Calculations with PBE, carried out in SIESTA, are used to find the strain along [0001] under uniaxial stress at which InNi (P6/mmm) has a volume per atom of 18.05 Å³, to within 0.02 Å³. At settings other than -1.2, 0, +1.2 and +2.4 %, no runs could be done.

The search begins at 0 %, where the result is 17.80 Å³. It is known that stretching a crystal usually gives it more volume. With the current value too low, the search therefore moves to +1.2 %, where the result is 17.93 Å³.

A straight line through the last two runs reaches the target at about +2.3 %. The nearest available setting is +2.4 %, which gives 18.06 Å³. The result therefore agrees with the target of 18.05 Å³ within the tolerance, and no further run is needed.

The runs described above are listed below in the order in which they were carried out.

| strain (%) | volume per atom (Å³) |
|---|---|
| 0 | 17.80 |
| 1.2 | 17.93 |
| 2.4 | 18.06 |